Search over 9 crystals of space group Pmmn for a volume per atom of 14.2 Å³, within 0.3 Å³. One LDA calculation per candidate, run in Quantum ESPRESSO.

Known mean atomic mass of each candidate:

```
candidate  mean atomic mass (u)
Ag2PdSn                   110.2
ZrTiO4                     33.8
ZrGeO4                     38.0
ZrTiSi4                    41.9
ZrHfSe4                    97.6
V2O5                       26.0
YScN2                      40.5
Ni3Mo                      68.0
ZrHfO4                     55.6
```

The choice of candidates follows a trend seen earlier for crystals of space group Pmmn. Those with a higher mean atomic mass mostly have a larger volume per atom.

The search starts at ZrTiO4, which gives a volume per atom of 10.1 Å³.

Too low, so a crystal with a higher mean atomic mass is next: Ni3Mo (mean atomic mass 68.0 u). It gives 11.1 Å³.

Below target. Next is ZrHfSe4, with a higher mean atomic mass of 97.6 u: 22.6 Å³.

After three runs, no crystal was found. The search rule and the results point to a mean atomic mass from 68.0 u to 97.6 u. No remaining candidate lies in that window. Closest so far: Ni3Mo, with 11.1 Å³.